This entry follows a search among 16 crystals that contain titanium for a mean nearest-neighbour distance of 1.81 Å, to within 0.04 Å. Each candidate was calculated in turn with PBE in VASP.

We already know the mean atomic mass for all candidates, as shown below.

| candidate | structure | mean atomic mass (u) |
|---|---|---|
| Ti2VMoO8 | Cmm2 | 31 |
| ZrTiMn | Imma | 65 |
| TiCo2Ag | P-6m2 | 68 |
| HfTiN | Pmn2_1 | 80 |
| Ba3HfTi2O9 | Cmmm | 55 |
| K2TiHgTe4 | I-42m | 105 |
| Ti3Pt3SiGe2 | C222 | 100 |
| MgTiGeSnO6 | R3 | 36 |
| RbLiTi4O8 | F-43m | 29 |
| TiNb2CN2 | I4mm | 46 |
| TiSi2N4 | I-42d | 23 |
| TiPtSiGe | Pmn2_1 | 86 |
| Ti2MoSiC2 | P6_3mc | 41 |
| Ti3Sn | Cmcm | 66 |
| TiGeO4 | P-42_1m | 31 |
| TiFeNi3Pt3 | P-4m2 | 108 |

Among crystals that contain titanium, a higher mean atomic mass has mostly gone with a larger mean nearest-neighbour distance in earlier results, and the search uses this.

Starting with TiFeNi3Pt3, the calculated mean nearest-neighbour distance is 2.62 Å. The result lies above the target. We therefore moved to a lower mean atomic mass and tried Ti2MoSiC2 (41 u), which gives 2.21 Å. That is too high, so a crystal with a lower mean atomic mass comes next: RbLiTi4O8, with a mean atomic mass of 29 u. It gives 2.06 Å. Above the target, so the search turns to a lower mean atomic mass. For TiSi2N4, with a mean atomic mass of 23 u, the result is 1.79 Å. This crystal meets the target of 1.81 Å and is the one we wanted. The search took four runs.